Search for a specified entropy at 298 K among crystals of four elements

Which of 10 crystals of four elements has an entropy at 298 K of 40 J/(K·mol of atoms), to within 1 J/(K·mol of atoms)? To answer this, the entropy at 298 K is calculated for individual candidates in turn, using PET-OMAD-S in UPET 0.3.1. Known values of the mean atomic mass for the candidates are as follows.

| candidate | mean atomic mass (u) |
|---|---|
| Al4SbAs2P (P-42m) | 51.3 |
| AlGa2InAs4 (P-4m2) | 72.6 |
| NaLi2Co3O6 (C2/m) | 25.8 |
| ZnCu2GeSe4 (I-42m) | 72.6 |
| SrMo2PbO8 (I-4) | 51.2 |
| LuYPt2Sb2 (P-4m2) | 149.6 |
| LuY3Ni4Sb4 (P-43m) | 97.0 |
| InCu3Rh2O6 (C2/m) | 50.6 |
| Zn2CdTeSe2 (P3m1) | 88.1 |
| Ba2TiSnO6 (Fm-3m) | 53.7 |

For crystals of four elements, earlier results indicate that the entropy at 298 K is mostly higher where the mean atomic mass is higher. This trend is used to select the next candidate.

1. A first calculation, for LuY3Ni4Sb4, gives 35 J/(K·mol of atoms).
2. Since the result falls short of the target, the next candidate should have a higher mean atomic mass. This is LuYPt2Sb2 (149.6 u), which gives 40 J/(K·mol of atoms).

The target is met by LuYPt2Sb2, at 40 J/(K·mol of atoms). In total, two runs were required.